For Al2Ga2GeO8 (C2/m), the aim was to find the strain along [001] under uniaxial stress at which the volume per atom reaches 11.02 Å³, to within 0.01 Å³. The calculations were made with PBE in VASP 6.6.1. As it stands, we can compute results at -2.4, -1.2, 0, +1.2 and +2.4 % and at no other settings.

The starting point was 0 %, where the result was 10.91 Å³. It is known that stretching a crystal usually gives it more volume. As the value was too low, the next run used +2.4 %, and the result was 11.02 Å³. As this is within the tolerance, no further runs were needed. The search took two runs in total.